## Search among crystals of space group P4/mmm for a given longitudinal speed of sound

This entry records a search among 8 crystals of space group P4/mmm for one with a longitudinal speed of sound of 4.39 km/s, to within 0.20 km/s. Candidates are calculated one after another using PET-MAD-S 1.6 in UPET 0.3.1. The mean atomic mass is already known for every candidate and is listed below.

| candidate | mean atomic mass (u) |
|---|---|
| Sr2VGaO6 | 39.19 |
| ZrAg | 99.55 |
| La2MgTlAg4 | 117.25 |
| KWN2F | 53.99 |
| TaNbB2 | 73.87 |
| Li4PbSe2I2 | 71.86 |
| TaVAl6 | 49.22 |
| TiAl2W | 71.42 |

Previous results for crystals of space group P4/mmm point to an opposing tendency, namely that a higher mean atomic mass mostly accompanies a lower longitudinal speed of sound. This informs the choice. Starting with Li4PbSe2I2, the result was 3.08 km/s. The result falls short of the target. The next candidate is therefore KWN2F, whose mean atomic mass is lower at 53.99 u. Its result was 6.69 km/s. Drawing a straight line through the previous two results pointed to a mean atomic mass of about 65.38 u. Among those left, TiAl2W (71.42 u) was closest. Its result was 5.60 km/s. The search ends here without a match. On the results so far and the rule that guided the search, the wanted crystal should have a mean atomic mass between 71.42 u and 71.86 u, yet none of the untried candidates falls in that range. The closest result was that of TiAl2W, at 5.60 km/s.